The question: at which pressure does the mean nearest-neighbour distance of ScTaO4 (Cmc2_1) reach 1.946 Å, within 0.001 Å? We answer it with MACE-MPA-0+D3(BJ) calculations in MACE. Only 0, 3, 6 and 12 GPa can be used as settings.

At 0 GPa, the first run gives 1.961 Å. We try 6 GPa next, because the value is too high and pressure usually brings the atoms closer together. The run gives 1.946 Å. That is close enough to 1.946 Å. We stop here.